The aim is to find, among 9 films that contain cobalt, a crystal with a maximum atomic spin moment of 1.683 μB, to within 0.070 μB. Each candidate is calculated in turn with vdW-DF2 in SIESTA. All calculations start from structures relaxed with PBEsol. Known densities of states near the Fermi level from earlier calculations, one per candidate:

| candidate | crystal structure | film | DOS within 0.2 eV of the Fermi level (states/eV per atom) |
|---|---|---|---|
| Co2Ni(0001) | CdI2 type | 6.0 Å | 1.351 |
| Mn2CoPd(110) | P4/mmm | 4.1 Å | 1.107 |
| CoRh(10-10) | NiAs type | 6.8 Å | 1.538 |
| MnCo2Si(110) | Heusler | 7.9 Å | 0.670 |
| Fe2CoNi(110) | Pmmm | 4.0 Å | 1.009 |
| Co2Ni3(0001) | – | 10 Å, Co at the surface | 1.356 |
| Co3Ni2Ru(11-20) | P3m1 | 7.6 Å | 1.391 |
| Co4Ni(100) | C2/m | 10.6 Å | 1.108 |
| CoNiPd(11-20) | P3m1 | 7.8 Å | 1.146 |

I rely on a trend from earlier results for films that contain cobalt: those whose density of states near the Fermi level is higher mostly have a maximum atomic spin moment that is smaller.

1. My first run is for Fe2CoNi(110). The maximum atomic spin moment is 2.836 μB.
2. The result is above the target. Next is Co2Ni3(0001), whose density of states near the Fermi level is higher at 1.356 states/eV per atom. It gives 1.726 μB.

It matches the target of 1.683 μB, and I stop after two runs.